The question was which of 9 sheets that contain tellurium would give a minimum direct gap of 1.162 eV, with a tolerance of 0.050 eV. Candidates were calculated one after the other with LDA in GPAW 26.7.0.

Earlier calculations had given the mean nearest-neighbour distance for every candidate. The values were as follows.

```
candidate           form  mean nearest-neighbour distance (Å)
GeBi2Te2S2  single layer                               2.7965
Sn2TeSe     single layer                               2.7698
AlTe        single layer                               2.5881
GeSb2Te3Se  single layer                               2.8725
GeBi2Te3Se  single layer                               2.9257
Bi3SbTe6    single layer                               3.0140
In4Te2SeS   single layer                               2.6174
WTeS        single layer                               2.4941
BiSb3Te6    single layer                               2.9804
```

Earlier results for sheets that contain tellurium showed that those with a larger mean nearest-neighbour distance mostly had a smaller minimum direct gap, and this guided the choice of candidates.

First, GeBi2Te2S2 was calculated, giving a minimum direct gap of 0.409 eV.

Because the last result was too low, WTeS, with a smaller mean nearest-neighbour distance of 2.4941 Å, was calculated next and gave 1.731 eV.

A straight line through the last two results put the target at a mean nearest-neighbour distance of about 2.6243 Å. Of the candidates left, In4Te2SeS came nearest, at 2.6174 Å, and it gave 1.448 eV.

Drawing a straight line through the last two results gave a mean nearest-neighbour distance of about 2.7420 Å for the target. We chose Sn2TeSe, whose mean nearest-neighbour distance of 2.7698 Å was nearest among those left, and obtained 0.482 eV.

After four runs, the search was stopped. The results and the search rule placed the mean nearest-neighbour distance of the wanted crystal between 2.6174 Å and 2.7698 Å, and no remaining candidate had a value there. Of the crystals computed, In4Te2SeS came closest, with 1.448 eV against the target of 1.162 eV.